The biaxial strain in the (010) plane at which the band gap of LiC (Immm) reaches 4.61 eV, within 0.01 eV, is determined from HSE06@PBE calculations performed with GPAW. All calculations were carried out on structures previously relaxed with PBEsol. Runs could be performed at 0, +1, +2 and +3 % only.

The first run, at 0 %, gives 4.53 eV. The value from the first run at an extreme setting was found to be too low, which left settings on one side only. +2 % was taken next and gave 4.66 eV. From a straight line through the two most recent results, the target is expected at about +1.2 %. At +1 %, the nearest available setting, 4.60 eV is obtained. The target of 4.61 eV is thus met within the tolerance, and no further runs were required.